## Finding the strain along [11-20] under uniaxial stress that gives Cu2AsBr (P3m1) a chosen uniaxial stress

The aim here is to find the strain along [11-20] under uniaxial stress that gives Cu2AsBr (P3m1) a uniaxial stress of 0.608 GPa, within 0.060 GPa. All runs use PBEsol, in VASP 6.6.1. Values can be obtained at -3, -1.5, +1.5 and +3 %, but not in between.

At -1.5 %, the first run gives -0.301 GPa. So far the value is too low. It is known that more stretching needs more tensile stress. The search therefore moves to +1.5 %, which gives 0.285 GPa.

A linear estimate from the last two runs puts the target near +3.2 %. The closest available setting is +3 %, which gives 0.573 GPa. That is within the tolerance, so no further run is needed.